**Films with (100) faces screened for a given ionisation energy**

Calculations with PW91 in GPAW were made, one candidate at a time, to find which of 12 films with (100) faces had an ionisation energy of 5.236 eV within 0.080 eV. Before these calculations, the structures had been relaxed with PBEsol. Values of the band gap from earlier calculations are given below for all candidates.

| candidate | crystal structure | film | band gap (eV) |
|---|---|---|---|
| TiO2(100) | – | 12 Å, O at the surface | 1.592 |
| Al2Ga2In2Sb3As3(100) | – | 8 Å, Sb at the surface | 0.363 |
| Ga2PN(100) | Pmn2_1 | 5.2 Å | 1.565 |
| Ti4SeO7(100) | – | 12 Å, Se at the surface | 1.050 |
| Al2Ga2In2As3P3(100) | – | 8 Å, P at the surface | 1.089 |
| AlGaInAs3(100) | – | 8 Å, As at the surface | 0.984 |
| Si3GeSn2(100) | Imm2 | 8.2 Å, H-capped | 0.985 |
| Ga2InN3(100) | Cmc2_1 | 9.9 Å | 1.323 |
| Cs2S3(100) | Cmc2_1 | 15.1 Å | 1.471 |
| TaBiTe4(100) | Pmn2_1 | 7.8 Å | 0.481 |
| SnO2(100) | P4_2/mnm | 11.9 Å | 1.523 |
| ZrTiO4(100) | I-4m2 | 9.7 Å | 2.411 |

The choice was guided by earlier results for films with (100) faces, in which a larger band gap mostly went with a higher ionisation energy.

ZrTiO4(100) came first and gave an ionisation energy of 6.435 eV.

Too high, so the search moved to a smaller band gap, choosing TiO2(100) at 1.592 eV. It gave 6.066 eV.

Being too high, the result pointed to a smaller band gap. Ga2InN3(100) (1.323 eV) was calculated next and gave 6.191 eV.

With Ga2InN3(100), the result moved away from the target despite its band gap. The rule of thumb did not hold here, and the search went on. Being too high, the result pointed to a smaller band gap. Si3GeSn2(100) (0.985 eV) was calculated next and gave 4.463 eV.

From the last two results, a linear estimate placed the target near a band gap of 1.136 eV. The candidate closest to this, Al2Ga2In2As3P3(100) with 1.089 eV, gave 5.257 eV.

This one fell within the tolerance and was taken as the result of the search for 5.236 eV.